Among 9 films that contain selenium, the search looks for one with an ionisation energy of 4.8 eV, within 0.1 eV. Each candidate is calculated separately with PBE in Quantum ESPRESSO. Values of the band gap, known from earlier calculations, are available for every candidate:

| candidate | crystal structure | film | band gap (eV) |
|---|---|---|---|
| KIn2AgSe2(11-20) | P-3m1 | 4.1 Å | 0.92 |
| GeSnSe2(110) | Cmc2_1 | 12.5 Å | 0.94 |
| MgZnSe2(11-20) | R3m | 8.3 Å | 2.23 |
| Cd4Se3S(010) | Cm | 6.5 Å | 1.75 |
| GeSe2(110) | I-42d | 15.0 Å | 1.41 |
| Pb3SeS2(100) | Imm2 | 8.6 Å | 1.21 |
| CsRbAu2Se2(010) | Amm2 | 14.3 Å | 1.61 |
| MgZnSeS(11-20) | P3m1 | 8.1 Å | 2.59 |
| ZnHg2Se2S(010) | Cm | 4.2 Å | 1.45 |

The choice of candidate follows a trend from earlier results for films that contain selenium: where the band gap is larger, the ionisation energy is mostly higher as well.

1. The first run, for KIn2AgSe2(11-20), yields an ionisation energy of 4.3 eV.
2. The result is too low, so the next candidate has a larger band gap: Pb3SeS2(100), with 1.21 eV. It gives 4.8 eV.

The result is close enough to the target, and the search stops at this crystal.